# Screening crystals that contain silicon for a target minimum direct gap

Worked exercise: from a list of 11 crystals that contain silicon, identify one with a minimum direct gap of 4.123 eV, give or take 0.200 eV. The calculations use optB88-vdW in SIESTA and are done one by one.

The following table lists the mean nearest-neighbour distance of the candidates, as found in earlier calculations.

```
candidate         mean nearest-neighbour distance (Å)
Si3Ge (P2_1/m)                                  2.399
SiS2 (Cc)                                       2.170
MgSiO3 (C2/c)                                   1.719
SiC (wurtzite)                                  1.908
LaSiO (R-3m)                                    2.432
Zn2SiO4 (Cmmm)                                  1.839
Si3Ge3N8 (Pm)                                   1.792
SiO2 (rutile)                                   1.787
SiPbP2 (P3m1)                                   2.394
Si5Ge7 (C2)                                     2.432
Mg2SiO4 (spinel)                                1.803
```

For crystals that contain silicon, earlier results indicate that the minimum direct gap is mostly smaller where the mean nearest-neighbour distance is larger. We let this steer the search.

1. For the first candidate, LaSiO, we obtain a minimum direct gap of 0.801 eV.
2. The result is below the target. The next candidate should have a smaller mean nearest-neighbour distance, and SiC, at 1.908 Å, gives 4.025 eV.

This is the crystal we were looking for, so the search ends here.